**The pressure at which ZnCdO2 (P3m1) reaches a target mean nearest-neighbour distance**

Runs with PET-OMat-S+D3(BJ) in UPET are used to determine the pressure at which ZnCdO2 (P3m1) has a mean nearest-neighbour distance of 2.03 Å, within 0.01 Å. Results can only be obtained for 0, 5, 10 and 20 GPa.

The search begins at 5 GPa, which gives 2.01 Å. At this stage the result is too low. It is known that pressure usually brings the atoms closer together, so the search moved to 0 GPa, which gave 2.03 Å. The result is within the tolerance, and no further runs are needed.